### Choice of the share of Ge replaced by Si for a given lattice parameter a of VGe3 (Pm-3n)

The aim is to find the share of Ge replaced by Si at which VGe3 (Pm-3n) has a lattice parameter a of 5.0676 Å, to within 0.0020 Å. Calculations use PET-OMat-S in UPET. Calculations can be done at 0, 4.17, 8.33 and 16.67 % only.

The search begins at 0 %, which gives 5.0827 Å. The first run was at an end of the available range, and the result came out too high. This leaves settings on one side only. The next choice is 8.33 %, which gives 5.0605 Å. From a straight line through the last two points, the target lies at about 5.7 %. The run at 4.17 % gives 5.0716 Å. 4.17 % and 8.33 % are neighbours, and the target of 5.0676 Å falls between their results. Neither is within the tolerance. No setting meets the target. The nearest result is 5.0716 Å, from 4.17 %. Linear interpolation puts the target at about 5.7 %.

Runs, in the order they were made:

| share replaced (%) | a (Å) |
|---|---|
| 0 | 5.0827 |
| 8.33 | 5.0605 |
| 4.17 | 5.0716 |